## Finding the strain along [111] under uniaxial stress that gives Si3As4 (P-43m) a chosen band gap

We seek the strain along [111] under uniaxial stress at which Si3As4 (P-43m) has a band gap of 0.698 eV, to within 0.020 eV, and we use GLLB-SC in GPAW 26.7.0 to find it. The geometries rest on r2SCAN, with which we relax each crystal before the calculations reported here. The calculations cover only the settings -4.5, -3, -1.5 and 0 %.

The search opens with a run at -4.5 %. It yields 0.587 eV.

An extreme setting starts the search, and its result falls short of the target. This leaves candidates on one side only. Among them, -3 % comes next and gives 0.695 eV.

The result is close enough to the target of 0.698 eV, so no further run is needed.